**A target maximum gap near the Fermi level among point defects in crystals that contain zinc**

Target: a maximum gap near the Fermi level of 0.71 eV, within 0.07 eV, among 15 point defects in crystals that contain zinc. Each candidate is calculated with r2SCAN in the unnamed code, one after the other.

Values of the distance to the site's neighbours, known from earlier calculations, are available for every candidate:

```
candidate    crystal structure                      defect  mean distance to neighbours (Å)
MgZn4Te2Se3                 Cm                    11.1% As                            2.401
SrCaZn4P4                 C2/m  Ag-doped, cell of 30 atoms                            2.542
Cu2ZnSnSe4                 I-4  Lu-doped, cell of 32 atoms                            2.658
MgZnSe2                   R-3m   P-doped, cell of 52 atoms                            2.572
MgZn2Cd2S5                 R3m  Te-doped, cell of 40 atoms                            2.636
Zn2GaCuS4                I-42m  Ag-doped, cell of 32 atoms                            2.473
Sc3Zn2InO8                  Cm  Ti-doped, cell of 28 atoms                            1.919
BaZnAsF                 P4/nmm                    12.5% Te                            2.833
ZnGa2O4                 spinel  Bi-doped, cell of 28 atoms                            2.201
ZnCdHgS3                    Cm  Cl-doped, cell of 36 atoms                            2.791
Zn5Cd2Se2S5                R3m  Cl-doped, cell of 42 atoms                            2.664
Mg2Zn2HgSe5              I-4m2  As-doped, cell of 50 atoms                            2.563
ZnCd4Te4Se               I-4m2  Al-doped, cell of 50 atoms                            2.657
ZnSb                      Pbca  Te-doped, cell of 32 atoms                            2.857
Zn4Cd2Te3S3                 Cm  Ga-doped, cell of 36 atoms                            2.538
```

Earlier results for point defects in crystals that contain zinc show that those with a larger distance to the site's neighbours mostly have a smaller maximum gap near the Fermi level. The search uses this to choose the next candidate.

The first run, for Ag-doped Zn2GaCuS4, yields a maximum gap near the Fermi level of 1.73 eV. To lower the result, the search moves to a larger distance to the site's neighbours, choosing BaZnAsF with 12.5% Te (2.833 Å). Its result is 0.46 eV. The linear estimate from the last two results is a distance to the site's neighbours of about 2.762 Å. The closest remaining candidate is Cl-doped ZnCdHgS3, with 2.791 Å. It gives 1.05 eV. The search ends without a match. Based on the results so far and the rule that guided the search, the wanted crystal should have a distance to the site's neighbours between 2.791 Å and 2.833 Å, but none of the untried candidates falls in this range. The closest result came from BaZnAsF with 12.5% Te, with 0.46 eV.